**Finding a match for a specified shear modulus among crystals of three elements**

To find a crystal among 12 crystals of three elements whose shear modulus equals 98.80 GPa within 6.00 GPa, we calculated the shear modulus candidate by candidate using PBEsol in the unnamed plane-wave code. Values of the volume per atom for all candidates are available from earlier calculations and are listed below.

| candidate | structure | volume per atom (Å³) |
|---|---|---|
| YTaN2 | P6_3/mmc | 11.82 |
| Al5B3N8 | Pm | 8.68 |
| HfAgSn | P-62m | 20.10 |
| NiPdGe | Pmn2_1 | 13.15 |
| TiTaMo2 | P2/m | 15.91 |
| Mg2AsI | P3m1 | 31.24 |
| CuBiO2 | R-3m | 17.06 |
| Fe2Co3Ni3 | Fmmm | 10.58 |
| NbMn2Ge | Ama2 | 12.89 |
| Ba4SrO5 | I4/m | 19.90 |
| TaMoC2 | Pmm2 | 10.72 |
| Ba3GaO | Pm-3m | 30.59 |

The choice of candidates was guided by earlier results for crystals of three elements, in which a larger volume per atom mostly goes together with a lower shear modulus. The first candidate, NiPdGe, gives a shear modulus of 35.48 GPa. This is below the target, so we turned to a crystal with a smaller volume per atom, namely Al5B3N8 (8.68 Å³), which gives 133.29 GPa. Going by a linear estimate through the last two results, the target lies at a volume per atom near 10.26 Å³. Among the remaining crystals, Fe2Co3Ni3 is closest with 10.58 Å³, and it gives 106.97 GPa. A straight line through the last two results puts the target at a volume per atom of about 11.17 Å³. Of those left, TaMoC2 comes nearest (10.72 Å³), and it gives 185.86 GPa. Unexpectedly in light of the rule of thumb, TaMoC2 brings the value further from the target, implying that more than the volume per atom is involved. We then continued the search. As the value lies above the target, the search continued with NbMn2Ge, which has a larger volume per atom of 12.89 Å³ and gives 97.04 GPa. Its value matches the target of 98.80 GPa within the tolerance, so this is the crystal that was sought.